### What biaxial strain in the (0001) plane gives Si4PbC5 (R3m) the band gap we want?

The question here is which biaxial strain in the (0001) plane brings the band gap of Si4PbC5 (R3m) to 0.378 eV, within 0.020 eV. We answer it with r2SCAN calculations in VASP 6.6.1. The atomic positions and cell shapes come from an earlier relaxation with PBE. The choice is limited to the settings that can actually be calculated, namely -3.6, -2.4, -1.2 and 0 %.

At -1.2 %, the first calculation comes out at 0.534 eV. The value is above the target, and it is not yet clear which way the setting should change. At -3.6 % the result is 0.227 eV. Drawing a straight line through the last two results puts the target near -2.4 %. We take -2.4 %, the closest setting on offer, and get 0.391 eV. This meets the target of 0.378 eV within the tolerance, so no further runs are needed. In all, the search took three runs.